For BSb (zinc blende), we searched for the share of B replaced by Al at which the lattice parameter a equals 5.48 Å to within 0.05 Å, using PBEsol as implemented in VASP 6.6.1. Runs could be performed only at 0, 25, 75 and 100 %.

At 0 %, the first calculation yields 5.23 Å. Because the first run was made at an extreme setting and its value came out too low, the search can move in one direction only. With 75 %, the result is 5.94 Å. The linear estimate based on the last two runs is about 26 %. At 25 %, the nearest setting available, the result is 5.49 Å. This is within the tolerance of the target, and the search ends here.